Calculations with CHGNet 0.3.0 in the chgnet package were used to establish at which pressure the volume per atom of Sc2SeO2 (I4/mmm) comes to 13.62 Å³, with a tolerance of 0.06 Å³. No settings other than 0, 3, 6 and 9 GPa are accessible in the calculations.

At 0 GPa, the first calculation yielded 14.81 Å³. As the result is too high and pressure lowers the volume per atom, the search was moved accordingly. With 3 GPa, 14.37 Å³ was obtained. A straight line through the last two runs reaches the target at about 8.1 GPa. The nearest available setting, 9 GPa, gave 13.59 Å³. This is within the tolerance of the target, and the search was ended after three runs.